I sought, among 11 sheets that contain gallium, a crystal with a minimum direct gap of 1.46 eV within 0.05 eV. The minimum direct gap was computed with PBE+D3(BJ) in GPAW, one candidate at a time. Earlier calculations provide the mean nearest-neighbour distance of every candidate, and I collect them here.

```
candidate,form,mean nearest-neighbour distance (Å)
Ga3InSe2S2,2 layers,2.42
Ga2Te2ICl,4 layers,2.48
Ga3Se2S,single layer,2.43
Ga4SeS3,3 layers,2.38
AlGaIn2Te2Se2,2 layers,2.58
Ga2In4TeSe5,2 layers,2.60
Ga6SeS5,single layer,2.37
Ga3InSe4,single layer,2.50
GaInSeS,"turned 180°, S over Se",2.51
Ga5In3Se8,2 layers,2.51
Ga4TeSe2S,single layer,2.46
```

Among sheets that contain gallium, a larger mean nearest-neighbour distance has mostly gone together with a smaller minimum direct gap in earlier results, and I let this guide my choice. The search starts with AlGaIn2Te2Se2. Its minimum direct gap is 0.88 eV. This is too low, so I turned to a crystal with a smaller mean nearest-neighbour distance: Ga3InSe4, whose mean nearest-neighbour distance is 2.50 Å. It gives 1.95 eV. As the value is too high, I went on to GaInSeS, whose mean nearest-neighbour distance of 2.51 Å is larger. The calculation gives 1.43 eV. This crystal is the one sought, and three runs were enough to find it.